## Finding a crystal with a chosen minimum direct gap among crystals that contain zinc

Which of 11 crystals that contain zinc has a minimum direct gap of 0.503 eV, within 0.070 eV? We calculate the minimum direct gap for one candidate at a time, using PBEsol in CP2K. These results rest on structures relaxed with r2SCAN, which is another method than the one used here. The mean atomic mass of every candidate is known beforehand and is shown below.

```
candidate           mean atomic mass (u)
ZnCd6Te6Se (Cm)                   113.17
MgZnO2 (R3m)                       30.42
ZnTe (P6_3mc)                      96.49
HfZn2SiO6 (P2_1/c)                 43.33
ZnAu2O4 (I4_1/a)                   74.76
ZnS (P6_3mc)                       48.72
Zn8Se3S5 (P3m1)                    57.52
Zn2CdTe3 (Cmc2_1)                 104.33
ZnHgS2 (P3m1)                      82.52
V2ZnO6 (C2/m)                      29.25
MgZn4O5 (I-4m2)                    36.58
```

In earlier results for crystals that contain zinc, crystals with a higher mean atomic mass mostly show a smaller minimum direct gap. The choice of candidate follows this trend. First in line is ZnAu2O4. The calculated minimum direct gap is 1.266 eV. We are above the target, so the next crystal should have a higher mean atomic mass. Zn2CdTe3 fits, with 104.33 u, and gives 0.844 eV. Too high. To bring the value down, we move to a higher mean atomic mass. The next candidate is ZnCd6Te6Se with 113.17 u, and it gives 0.474 eV. The result lies within the tolerance, so we have found the crystal we wanted after three runs.